Runs with PBEsol in VASP are used to determine the biaxial strain in the (001) plane at which MgAuSb (half-Heusler) has an in-plane stress of −0.946 GPa, within 0.200 GPa. Runs can be carried out at -2, -1, +1 and +2 %, and nowhere in between.

The search begins at +1 %, which gives 0.808 GPa. At this stage the result is too high. It is known that more stretching needs more tensile stress, so the search moved to −1 %, which gave −0.907 GPa. The result is within the tolerance, and no further runs are needed.